This section asks which thickness of a hydrogen-capped film with (11-20) faces gives Ge (P6_3/mmc) a minimum direct gap of 0.908 eV, within 0.100 eV, and answers it with RPBE calculations in GPAW. The geometries come from an earlier relaxation with PBE. Calculations can be done at 4.1, 8.1, 12.2 and 16.2 Å and at no other setting.

The search begins at 4.1 Å, with a result of 3.244 eV. A value that is too high at the outermost setting leaves a single direction open. The search therefore continues with 8.1 Å and obtains 1.598 eV. The last step went the right way but not far enough, so the next run is at 12.2 Å, further on. It gives 0.953 eV. With this value the target of 0.908 eV is met, and no further run is needed.